Target: a minimum direct gap of 1.055 eV for WMoTe2Se2 (P3m1), to within 0.010 eV, by varying the biaxial strain in the (0001) plane. Calculations were done with PBE+D3(BJ) in GPAW 26.7.0. Calculations can only be run at the following settings: 0, +0.75, +1.5 and +2.25 %.

Starting at 0 %, we obtain 1.188 eV. Starting from an extreme setting gave a value above the target. That leaves only the settings on one side, and +1.5 % comes next, at 1.051 eV. This is close enough to 1.055 eV, and the search ends after two runs. Interpolated between the runs, +1.456 % would give 1.055 eV exactly.